What pressure gives GeSn3O8 (I-42m) a lattice parameter c of 10.2731 Å, within 0.0200 Å? PBEsol calculations in the unnamed plane-wave code provide the answer. The choice is limited to 0, 5, 10 and 15 GPa, since runs are possible only there.

Starting at 0 GPa, the value is 10.6341 Å. So far the result is too high, and pressure usually shortens the lattice parameters. The search therefore continues with 5 GPa, giving 10.4887 Å.

The last step went the right way but not far enough, so the next run is at 10 GPa. It gives 10.3695 Å. By a straight line through the last two points the target lies at about 14.0 GPa. The run at 15 GPa, nearest to it, gives 10.2699 Å. This meets the target of 10.2731 Å within the tolerance after four runs.